The density of states near the Fermi level is calculated with PBEsol in GPAW 26.7.0 for one candidate at a time, until one of 12 crystals that contain tantalum gives 0.51 states/eV per atom within 0.02 states/eV per atom.

Values of mean nearest-neighbour distance already calculated for the candidates are collected in the following table.

| candidate | structure | mean nearest-neighbour distance (Å) |
|---|---|---|
| TaFePb2O6 | P4/mmm | 2.11 |
| Ti2TaPtSi4 | Pmmm | 2.54 |
| TiTaVC3 | P3m1 | 2.14 |
| TaCoRhRu | Pmmm | 2.66 |
| TaNbS5 | I4mm | 2.31 |
| TaAgW3 | Cm | 2.70 |
| TaMnB4 | R3m | 1.91 |
| Ti2TaSiC4 | P3m1 | 1.97 |
| TaVSi2 | R-3m | 2.46 |
| ScTaGa2 | Pmm2 | 2.82 |
| TaNb2N3 | Amm2 | 2.21 |
| Ta3Al4Ni2 | C222 | 2.55 |

In choosing among the candidates, use is made of the observation that, for crystals that contain tantalum, a larger mean nearest-neighbour distance mostly goes with a higher density of states near the Fermi level.

A density of states near the Fermi level of 0.33 states/eV per atom is obtained for TiTaVC3, the first candidate. This is too low, so a crystal with a larger mean nearest-neighbour distance is taken next: TaNbS5, with 2.31 Å. It gives 0.44 states/eV per atom. The linear estimate based on the last two results is a mean nearest-neighbour distance of 2.42 Å. TaVSi2, with 2.46 Å, is the closest candidate left, and 0.78 states/eV per atom is obtained. The search was ended without a match. From the results obtained and the rule applied in the search, the wanted crystal is expected to have a mean nearest-neighbour distance between 2.31 Å and 2.46 Å, but none of the untried candidates falls in this range. The closest value was found for TaNbS5, at 0.44 states/eV per atom.